The question is simple to state: what biaxial strain in the (001) plane gives Ba2CuO3 (Immm) a density of 6.098 g/cm³, to within 0.010 g/cm³? Calculations with r2SCAN in VASP provide the answer. For this question, I am limited to 0, +1.2, +2.4 and +3.6 %.

I begin at 0 %, which gives 6.279 g/cm³. My result is too high at this point. Since stretching a crystal usually lowers its density, the next setting should be +1.2 %. It gives 6.186 g/cm³. A straight line through the last two runs reaches the target at about +2.3 %. The nearest setting available is +2.4 %, which gives 6.093 g/cm³. This result lies within the tolerance of the target value, so no further run is needed.